## Searching crystals that contain gallium for the desired effective electron mass

Among 14 crystals that contain gallium, the one with an effective electron mass of 0.49 mₑ, within 0.02 mₑ, was sought by calculating one candidate after another with PBEsol in the unnamed plane-wave code. The table below lists the minimum direct gap of each candidate, as known from earlier calculations.

| candidate | minimum direct gap (eV) |
|---|---|
| LaGa2BiO6 (I-42m) | 2.6 |
| AlGa2Cu3O6 (C2/m) | 1.3 |
| AlGaIn2S6 (P-6m2) | 0.4 |
| Al2GaIn2N5 (R3m) | 0.7 |
| LaGaO3 (R-3c) | 3.8 |
| Sc2Ga2InN5 (C2/m) | 2.0 |
| Ga5InN6 (R3) | 1.3 |
| AlGa2BN4 (P3m1) | 2.9 |
| LiGa3As2Se2 (P-4m2) | 0.7 |
| Ga6As5P (Cm) | 0.6 |
| Sc3GaInN5 (R3m) | 1.7 |
| Al2GaInBN5 (R3m) | 1.1 |
| Al3Ga2As5 (R3m) | 1.0 |
| Ba2Sc3GaO8 (P3) | 3.5 |

Among crystals that contain gallium, a larger minimum direct gap has mostly gone along with a larger effective electron mass in earlier results, which served as a guide in this search.

The first candidate is Al2GaIn2N5, whose effective electron mass comes out as 0.12 mₑ.

To raise the value, the search moves to a larger minimum direct gap and takes AlGa2BN4 (2.9 eV), which gives 0.30 mₑ.

As the result falls short of the target, LaGaO3, with a larger minimum direct gap of 3.8 eV, is calculated next and gives 0.49 mₑ.

The value is close enough to 0.49 mₑ to identify this crystal as the one sought, after three runs.